Among 14 crystals of space group P-3m1, we look for one with a mean nearest-neighbour distance of 2.64 Å, to within 0.03 Å. Candidates are calculated one after another with PBE in Quantum ESPRESSO 7.5.

The table below lists the mean atomic mass of every candidate, known beforehand.

```
candidate  mean atomic mass (u)
Ga2O3                      37.5
LaSc2N3                    45.1
Zr5TiN6                    49.0
Ta5NbC6                    89.1
Ti6CN5                     30.8
LaAl2Ga2                   66.5
InAu                      155.9
SrAl2Si2                   39.6
Zr2TiO6                    36.3
La2YTi3O9                  43.6
MnPtSe2                   102.0
NbMnP2                     52.4
Sc2BN3                     23.8
AlInCu2O4                  41.6
```

Earlier results hold a useful trend for crystals of space group P-3m1. Their mean nearest-neighbour distances mostly rise with their mean atomic masses, so a higher mean atomic mass points to a larger mean nearest-neighbour distance, and this guides the choice.

For the first candidate, Ta5NbC6, the result is 2.23 Å. The result is too low. With a higher mean atomic mass of 155.9 u, InAu is next and gives 2.82 Å. Above the target: the next choice is MnPtSe2, with a lower mean atomic mass of 102.0 u, giving 2.66 Å. This crystal is the one sought, and the search ends.